Finding a crystal with a set transverse speed of sound among crystals of space group I4/mmm that contain cobalt

Goal: find among 12 crystals of space group I4/mmm that contain cobalt a crystal whose transverse speed of sound is 2.53 km/s, within 0.04 km/s. Each candidate was calculated separately with EAM in LAMMPS.

The mean nearest-neighbour distance of each candidate was already known from earlier calculations and is listed below.

| candidate | mean nearest-neighbour distance (Å) |
|---|---|
| Fe3Co2 | 2.454 |
| Co2NiPt5 | 2.658 |
| FeCoNi4Pt6 | 2.593 |
| Fe2CoPt | 2.562 |
| CoNiPt2 | 2.603 |
| Co2NiAg | 2.627 |
| CoCu8 | 2.540 |
| Fe2CoPd | 2.604 |
| Co2NiCu | 2.513 |
| Fe2CoNi | 2.514 |
| Ti3Co4 | 2.532 |
| CoNi8 | 2.489 |

Earlier results had shown that, for crystals of space group I4/mmm that contain cobalt, the mean nearest-neighbour distance and transverse speed of sound mostly move in opposite directions, a larger mean nearest-neighbour distance going with a lower transverse speed of sound. This informed the choice. For Co2NiCu, the first candidate, the result was 2.78 km/s. The value was above the target. We moved to a larger mean nearest-neighbour distance and took CoCu8 (2.540 Å), which gave 2.39 km/s. Following a straight line through the last two points, we aimed for a mean nearest-neighbour distance of about 2.530 Å. The nearest remaining crystal, Ti3Co4 at 2.532 Å, gave 2.55 km/s. The result was within the tolerance, and the search ended with this crystal.